For Si3N4 (P6_3/m), we search for the strain along [11-20] under uniaxial stress that gives a band gap of 4.859 eV within 0.006 eV. The runs use r2SCAN in the unnamed code. Calculations are available only at -2.25, -1.5, -0.75 and 0 %.

The search begins at -1.5 %, with a result of 4.908 eV. Too high so far. With one run, the way is unclear. We test -2.25 %, which gives 4.860 eV. This value is close enough to 4.859 eV. The search is complete after two runs.